### Pressure required for a target lattice parameter c in Zn2CdP2 (P-42m)

The question is which pressure brings the lattice parameter c of Zn2CdP2 (P-42m) to 5.7682 Å, with a tolerance of 0.0100 Å. It is answered with PBEsol calculations in Quantum ESPRESSO. Only the following settings can be computed: 0, 5, 10 and 15 GPa.

At 0 GPa, the first calculation gives 5.8769 Å.
So far the result is too high. It is known that pressure usually shortens the lattice parameters. This points to 5 GPa as the next setting, and it gives 5.7726 Å.
The value falls inside the tolerance, which ends the search.